The aim is to find the pressure at which the shortest interatomic distance of CaIr2 (cubic Laves) reaches 2.643 Å, to within 0.001 Å. This is answered with PBEsol calculations in the unnamed code. The available runs are restricted to -2, -1, 0, 0.3, 0.7, 1.5, 3 and 5 GPa.

The first run, at 0 GPa, gives 2.646 Å. The value so far is too high. Since pressure usually brings the atoms closer together, the next setting lies on the side this indicates, and 1.5 GPa gives 2.639 Å. The last two points, joined by a straight line, meet the target at around 0.64 GPa. Taking the nearest available setting, 0.7 GPa, the result is 2.643 Å. This is within tolerance of the target, so the search ends here.